For Bi4TeSe5 (C2/m), we look for the share of Se replaced by S that brings the lattice parameter b to 4.23 Å, allowing a tolerance of 0.01 Å. Each run is a calculation with PBE+D3 in CP2K. The calculations are limited to a fixed set of settings, namely 0, 40, 60, 80 and 100 %, and no values in between are available.

Starting at 100 %, we find 4.12 Å. The first run used a setting at one end of the available range, and its value came out too low. Only settings on one side remain, so the next run uses 60 %. It gives 4.16 Å. We are closer, though not yet there. Continuing to 40 %, we find 4.18 Å. The last step went the right way but not far enough, so we go on to 0 %. This gives 4.23 Å. That lies within the tolerance of the target, so the search ends here.

In order of execution, the runs discussed so far are summarised below.

```
share replaced (%)  b (Å)
100                  4.12
60                   4.16
40                   4.18
0                    4.23
```